Here the aim is to find, among 15 crystals of space group P3m1, one with a mean nearest-neighbour distance of 2.652 Å, within 0.020 Å. The calculations use PBE in VASP 6.6.1 and cover one candidate at a time. The following table gives the mean atomic mass of every candidate. This property is known in advance.

```json
[
  {"candidate": "In3SbAsN", "mean atomic mass (u)": 93},
  {"candidate": "LaY2AlO6", "mean atomic mass (u)": 44},
  {"candidate": "AlCuNCl", "mean atomic mass (u)": 35},
  {"candidate": "ZnCd2HgS4", "mean atomic mass (u)": 77},
  {"candidate": "SiGe2C", "mean atomic mass (u)": 46},
  {"candidate": "TaNbGe", "mean atomic mass (u)": 115},
  {"candidate": "GaInAs2", "mean atomic mass (u)": 84},
  {"candidate": "AlCo2Ag2Bi", "mean atomic mass (u)": 95},
  {"candidate": "Mg4TeSeS2", "mean atomic mass (u)": 46},
  {"candidate": "V3Ge2Sn2C3", "mean atomic mass (u)": 57},
  {"candidate": "Cd2HgTe3", "mean atomic mass (u)": 135},
  {"candidate": "GaCu", "mean atomic mass (u)": 67},
  {"candidate": "Al8Bi3Sb3P2", "mean atomic mass (u)": 79},
  {"candidate": "ZnPbSeS", "mean atomic mass (u)": 96},
  {"candidate": "AlWCO", "mean atomic mass (u)": 60}
]
```

For crystals of space group P3m1, a higher mean atomic mass mostly goes with a larger mean nearest-neighbour distance. The search uses this as a guide.

First, ZnCd2HgS4 is calculated. The result is 2.494 Å.

This falls short of the target. The next crystal, In3SbAsN, has a higher mean atomic mass of 93 u. Its result is 2.474 Å.

Against the rule of thumb, In3SbAsN moved the result away from the target. So the mean atomic mass is only a rough guide. The search goes on. Being below the target, this result points to a crystal with a higher mean atomic mass. TaNbGe, whose mean atomic mass is 115 u, gives 2.651 Å.

This is the crystal that was looked for. The search ends here.